The band gap of Ge5SnN8 (F-43m) depends on the strain along [001] under uniaxial stress. We seek the setting that gives 2.28 eV, within 0.01 eV, using calculations with GLLB-SC in GPAW. All structures entered the calculations in the form obtained from an earlier relaxation with PBE. Runs may be carried out at -1.6, -0.8, 0, +0.8 and +1.6 %, and at no other settings.

The calculation at 0 %, our starting point, gives 2.34 eV. Because the value is too high and its dependence on the setting is not yet known, a second run follows at −1.6 %. It gives 2.41 eV. From a linear estimate based on the last two runs, the target should be reached at about +1.37 %. The run at +1.6 %, the nearest possible setting, gives 2.24 eV. A linear estimate from the last two results places the target near +0.85 %. We therefore run at +0.8 %, the nearest setting available, and obtain 2.29 eV. The result therefore meets the target within the tolerance. In total, four runs were needed.